Calculations with PBE in VASP are used to find the strain along [001] under uniaxial stress at which the mean nearest-neighbour distance of TiZnGa2 (P4/mmm) comes to 2.795 Å, within 0.001 Å. The available runs cover 0, +0.5, +1 and +1.5 % and nothing in between.

At 0 %, the first calculation yields 2.779 Å.

It is known that stretching a crystal usually moves its atoms apart. With the current value too low, the search moves to +1 % and obtains 2.789 Å.

A linear estimate from the last two results points to about +1.60 %. We run the nearest available setting, +1.5 %, and get 2.794 Å.

This lies close enough to the target to end the search.